The question was which of 11 crystals of the Cu3Au type that contain cobalt had a bulk modulus of 128.93 GPa, within 5.00 GPa. The bulk modulus was calculated for one candidate at a time with PBE in VASP 6.6.1. Earlier calculations had provided the mean nearest-neighbour distance for every candidate. These values are given in the following table.

\begin{tabular}{lr}
\hline
candidate & mean nearest-neighbour distance (Å) \\
\hline
AlCo3 & 2.53 \\
Al3Co & 2.68 \\
Co3Rh & 2.56 \\
CoAu3 & 2.87 \\
Co3Tc & 2.52 \\
TaCo3 & 2.57 \\
CoTc3 & 2.66 \\
CoAg3 & 2.86 \\
Co3Ag & 2.61 \\
CoPd3 & 2.73 \\
Co3Cu & 2.51 \\
\hline
\end{tabular}

Earlier results for crystals of the Cu3Au type that contain cobalt showed that those with a larger mean nearest-neighbour distance mostly had a lower bulk modulus, and this guided the choice of candidates. The first candidate was Co3Ag, whose bulk modulus came out as 165.89 GPa. This was too high, so a crystal with a larger mean nearest-neighbour distance was tried next: Al3Co, with a mean nearest-neighbour distance of 2.68 Å. It gave 125.47 GPa. This was the crystal that had been sought, and the search ended there.